We want to find, among 10 crystals that contain aluminium, a crystal with an effective electron mass of 0.37 mₑ, allowing 0.01 mₑ either way. The effective electron mass is calculated one candidate after another with PBEsol+D3 in GPAW. We start from structures that had already been relaxed with PBEsol.

From earlier calculations we have the band gap for each candidate. These values are shown below.

| candidate | structure | band gap (eV) |
|---|---|---|
| AlAgSeS | I2_12_12_1 | 1.462 |
| Al7GaN8 | Cm | 3.795 |
| Al7InN8 | Cm | 2.597 |
| Al4As3P | Amm2 | 1.210 |
| Al2GaN3 | P3m1 | 2.984 |
| AlGaHgSe4 | I-4 | 1.352 |
| Ga3AlN4 | Pm | 2.482 |
| AlGaInAs3 | Imm2 | 0.476 |
| Al2SbAs | R3m | 0.427 |
| Al2InAsP2 | P3m1 | 1.261 |

Earlier results give a useful hint here. For crystals that contain aluminium, a larger band gap mostly goes together with a larger effective electron mass, so we can use the band gap of each candidate to guide the choice.

Beginning with Al7InN8, we find 0.30 mₑ. This is too low, so we turn to a crystal with a larger band gap: Al2GaN3, whose band gap is 2.984 eV. It gives 0.37 mₑ. The result meets the condition, so this is the crystal sought, found after two runs.